### Finding the strain along [100] under uniaxial stress that gives MgSiN2 (Pna2_1) the wanted minimum direct gap

The question is simple to state: what strain along [100] under uniaxial stress gives MgSiN2 (Pna2_1) a minimum direct gap of 5.847 eV, to within 0.008 eV? Calculations with HSE06@PBE in GPAW 26.7.0 provide the answer. For the structures themselves I relied on a prior relaxation with PBEsol. The settings at which I am able to carry out runs are 0, +1, +2 and +3 %.

The first run, at +3 %, gives 5.781 eV.

Since I began at an extreme setting and the value was too low, every remaining candidate lies on one side of it. I therefore move to +2 % and obtain 5.843 eV.

The result is close enough to the target, so I end the search after two runs.